Using PBEsol in ABINIT 10.8.3, the biaxial strain in the (001) plane was adjusted from run to run to bring the band gap of AlP (zinc blende) to 1.119 eV, within 0.030 eV. The available settings are limited to -4.5, -3, -1.5 and 0 %.

The first run, at 0 %, gives 1.445 eV. The first run used a setting at one end of the available range, and its value was too high. Only settings on one side therefore remain, and the next is -1.5 %, which gives 1.313 eV. A straight line through the last two runs reaches the target at about -3.7 %. The nearest available setting is -3 %, which gives 1.175 eV. The change was in the right sense but insufficient, so -4.5 % is tried, with a result of 1.027 eV. The search ends without a match. The target of 1.119 eV lies between the results for -4.5 % and -3 %, which are neighbours among the available settings, yet both are outside the tolerance. -3 % comes closest with 1.175 eV. Interpolating linearly gives roughly -3.6 %.